**How the lattice parameter c of HgS (P3_121) responds to pressure**

We seek the pressure for which the lattice parameter c of HgS (P3_121) equals 9.50 Å within 0.01 Å. The calculations are done with PBEsol using VASP 6.6.1. Calculations could be carried out at 0, 1, 2 and 4 GPa and at no other settings.

The first run, at 2 GPa, gives 9.41 Å. The value obtained so far is too low. Since pressure usually shortens the lattice parameters, the search moves to 1 GPa. This run gives 9.46 Å. The last two runs suggest, on a straight line, a setting of about 0.2 GPa. The closest available choice is 0 GPa, which gives 9.51 Å. The result is within the tolerance. No further runs are needed.